Looking for the right band gap among crystals that contain arsenic

Which of these 9 crystals that contain arsenic has a band gap of 1.227 eV, within 0.030 eV? We find out by calculating band gap for one candidate after another with mTASK in VASP. The geometries come from an earlier relaxation with HSE06.

We already have the mean atomic mass for every candidate, listed below.

```json
[
  {"candidate": "MgGeSbAs", "structure": "I2_12_12_1", "mean atomic mass (u)": 73},
  {"candidate": "Mg2Ge2SbAs2P", "structure": "C2", "mean atomic mass (u)": 62},
  {"candidate": "MgGeAsP", "structure": "I2_12_12_1", "mean atomic mass (u)": 51},
  {"candidate": "Cd2Ge2AsP3", "structure": "C2", "mean atomic mass (u)": 67},
  {"candidate": "MgSnAs2", "structure": "I-42d", "mean atomic mass (u)": 73},
  {"candidate": "Cd2Sn2AsP3", "structure": "C2", "mean atomic mass (u)": 79},
  {"candidate": "Sc3AlGa4As8", "structure": "Pm", "mean atomic mass (u)": 65},
  {"candidate": "Cd2Si2AsP3", "structure": "C2", "mean atomic mass (u)": 56},
  {"candidate": "MgSnAsP", "structure": "I2_12_12_1", "mean atomic mass (u)": 62}
]
```

So to pick the next candidate, we lean on what earlier results show for crystals that contain arsenic: those with a higher mean atomic mass mostly have a smaller band gap. The first candidate is MgGeSbAs, which gives 1.544 eV. The value being too high, the search turns to Cd2Sn2AsP3, which has a higher mean atomic mass (79 u). Its calculated value is 1.245 eV. That's within the tolerance of the target, so we have found our crystal.